For ZrPbSeO2 (P4/mmm), we search for the pressure at which the lattice parameter c equals 5.4198 Å within 0.0200 Å. All runs use PET-OMat-S in UPET. Only 0, 3, 6 and 12 GPa are available as settings for the runs.

At 0 GPa, the first calculation yields 5.5286 Å. We know that pressure usually shortens the lattice parameters. With the current value too high, this points to 6 GPa, which yields 5.3470 Å.

Through the last two results, a straight line hits the target near 3.6 GPa. At 3 GPa, the nearest setting we can use, we get 5.4293 Å. That is close enough to the target 5.4198 Å, and the search ends. It takes three runs in total.